Candidates among crystals that contain aluminium for a required maximum atomic spin moment

Calculations with PBE+U in VASP 6.6.1 were performed for one candidate at a time, in order to identify among 10 crystals that contain aluminium one whose maximum atomic spin moment is 4.6 μB, within 0.2 μB. The candidates are listed below together with their volume per atom, as determined in earlier calculations.

| candidate | structure | volume per atom (Å³) |
|---|---|---|
| Mn3Al2O6 | Cm | 11.54 |
| EuAl3GaRh | Pmma | 19.24 |
| Eu3Al2As4 | C2/c | 26.82 |
| Gd2Al6AuSi4 | R-3m | 20.06 |
| CrAl2CoO6 | R3 | 9.13 |
| Gd2AlRu | P6_3cm | 22.80 |
| LiAlCoF6 | P-31c | 10.49 |
| MnAl3GaO7 | Cmme | 12.36 |
| Li2Mn3AlO8 | P2/c | 10.09 |
| LaGd2Al4Au4 | Immm | 22.15 |

Earlier results for crystals that contain aluminium show that those with a larger volume per atom mostly have a larger maximum atomic spin moment. This relation was used to guide the choice of candidates. A value of 7.0 μB was obtained for the first candidate, LaGd2Al4Au4. The target having been exceeded, MnAl3GaO7 was chosen for its smaller volume per atom of 12.36 Å³. Its calculation gave 4.7 μB. Since the result corresponds to the target of 4.6 μB, this crystal was taken as the one sought.